### Selecting a crystal by density among crystals that contain zirconium

This search looks among 9 crystals that contain zirconium for a density of 7.8 g/cm³, within 0.1 g/cm³, calculating one candidate at a time with PBEsol in CP2K 2026.2.

The mean atomic mass of each candidate is already known and is listed below.

| candidate | mean atomic mass (u) |
|---|---|
| ZrVC2 (P4/mmm) | 41.5 |
| Sr2ZrTiO6 (P4/mmm) | 41.0 |
| ZrGeO4 (I-4m2) | 38.0 |
| BaSrZr2O6 (I-42m) | 50.3 |
| Sr2ZrSnO6 (I4/m) | 48.1 |
| SrZr2PbO6 (Cmmm) | 57.3 |
| Zr4Pt7Ge6 (Im-3m) | 127.4 |
| ZrTiN2 (P-6m2) | 41.8 |
| ZrCrAgS4 (P2/m) | 54.2 |

Earlier results for crystals that contain zirconium show that those with a higher mean atomic mass mostly have a higher density, and this guides the choice.

ZrCrAgS4 is the first candidate. Its density is 4.6 g/cm³. Since the result is too low, SrZr2PbO6 is chosen for its higher mean atomic mass (57.3 u). It gives 6.8 g/cm³. Zr4Pt7Ge6 follows, as its mean atomic mass of 127.4 u is higher and the last result was too low. The result is 12.5 g/cm³. Across three runs, the search did not find the wanted crystal. Going by the results and the guiding rule, its mean atomic mass ought to be between 57.3 u and 127.4 u. None of the untried candidates is in that range. The closest result came from SrZr2PbO6, at 6.8 g/cm³.